The mean nearest-neighbour distance of AlIn3P4 (P-43m) is to be brought to 2.4303 Å, within 0.0010 Å, by adjusting the strain along [111] under uniaxial stress. Each run is an r2SCAN calculation in the unnamed code. Only the settings -3, -2, -1 and 0 % may be used for the runs.

The initial run is made at 0 % and gives 2.4524 Å. The search has so far produced a value that is too high. Because stretching a crystal usually moves its atoms apart, it proceeds to -1 %, where the result is 2.4445 Å. Drawing a straight line through the two latest results gives roughly -2.8 %. The run is made at -3 %, the nearest available, and returns 2.4302 Å. That result lies within the tolerance, and the search is complete.